Finding the pressure that gives NbInO4 (P-4m2) a target density

We search for the pressure that sets the density of NbInO4 (P-4m2) to 6.931 g/cm³ within 0.010 g/cm³. Each run uses PBEsol in GPAW 26.7.0. Calculations are available only at 0, 2, 4 and 6 GPa.

At 2 GPa, the first calculation yields 6.853 g/cm³.

The result to date is too low. The next step follows from the fact that pressure raises the density. Setting 6 GPa gives 6.996 g/cm³.

The last two runs define a straight line. This line meets the target at about 4.2 GPa. We use 4 GPa, the nearest available setting, and obtain 6.926 g/cm³.

This agrees with the target within the tolerance, and the search ends.